This search concerns BaCaTi2O6 (P4/mmm). We want its uniaxial stress to come to -1.9 GPa, within 0.3 GPa, by choosing the strain along [001] under uniaxial stress. Each setting is calculated with rigid-ion Morse in LAMMPS 22 Jul 2025. The runs are limited to -2, -1, +1 and +2 %.

We start at +2 %. The result is 3.1 GPa.

So far the result is too high. Since more stretching needs more tensile stress, we move to +1 %. The result is 1.6 GPa.

The last two runs give a linear estimate of about -1.3 %. The nearest available setting is -1 %. There we get -1.7 GPa.

The tolerance is met. The search took three runs in total.

Here are all of these runs in one table. The first row is the earliest run.

```
strain (%)	uniaxial stress (GPa)
2	3.1
1	1.6
-1	-1.7
```